For HgI (I4/mmm), the pressure is sought at which the minimum direct gap comes to 1.557 eV (within 0.008 eV). Calculations with rev-vdW-DF2 in Quantum ESPRESSO 7.5 were used for this. It should be kept in mind that calculations are possible at 0, 0.5, 1 and 2 GPa and at no other settings.

Starting at 1 GPa, the result is 1.519 eV. Too low a value is obtained. To find the direction, a further run was made at 0 GPa, with a result of 1.615 eV. A straight line through the last two runs reaches the target at about 0.60 GPa. The nearest available setting is 0.5 GPa, which gives 1.560 eV. This falls within the tolerance, so the search is complete after three runs.